For GaN (wurtzite), the pressure that gives a mean nearest-neighbour distance of 1.9527 Å within 0.0020 Å is determined with PBE, using VASP. Only the settings 0, 3, 6 and 9 GPa are available for runs.

A value of 1.9677 Å results from the initial run at 0 GPa. Because pressure usually brings the atoms closer together, and the value so far is too high, the search was moved to 3 GPa. A value of 1.9567 Å was found.

The last step went the right way but not far enough, so 9 GPa, further on, is run next. It gives 1.9371 Å. The target is enclosed by the runs at 3 GPa and 9 GPa, so 6 GPa is calculated next and gives 1.9465 Å. 1.9527 Å is bracketed by the results for 3 GPa and 6 GPa, two neighbouring settings, but neither result is within the tolerance, so no setting is found. The nearest result, 1.9567 Å, was obtained for 3 GPa. Interpolation along a straight line between the two gives about 4.2 GPa.